The goal is to find which of 12 crystals that contain magnesium has a band gap of 1.185 eV, within 0.200 eV. The band gap is calculated with HSEsol in VASP, one candidate at a time. The crystal structures had been relaxed with r2SCAN before these calculations.

The table below shows the known mean atomic mass of each candidate.

| candidate | mean atomic mass (u) |
|---|---|
| MgCd2S3 (Cmc2_1) | 57.6 |
| MgGeSnS3 (P3m1) | 52.0 |
| Mg4TiSiO8 (P3m1) | 21.5 |
| MgCl2 (Pna2_1) | 31.7 |
| Mg3HgTe2Se2 (Pmmm) | 85.8 |
| Mg3Hg2Te5 (I-4m2) | 111.2 |
| MgZn2S3 (Imm2) | 41.9 |
| MgGeAs2 (I-42d) | 61.7 |
| MgSn2TeO6 (Fm-3m) | 48.5 |
| MgSnO3 (R-3) | 38.2 |
| MgZn2S3 (Cm) | 41.9 |
| MgZnSe2 (R-3m) | 61.9 |

Among crystals that contain magnesium, a higher mean atomic mass mostly goes with a smaller band gap. This is known from earlier results. It helps us choose the next candidate.

The first candidate is MgGeAs2. Its band gap comes out as 1.449 eV. The value lies above the target. A crystal with a higher mean atomic mass is therefore next. This is MgZnSe2, at 61.9 u. The result is 1.171 eV. The target of 1.185 eV is met within the tolerance. The search over crystals took two runs.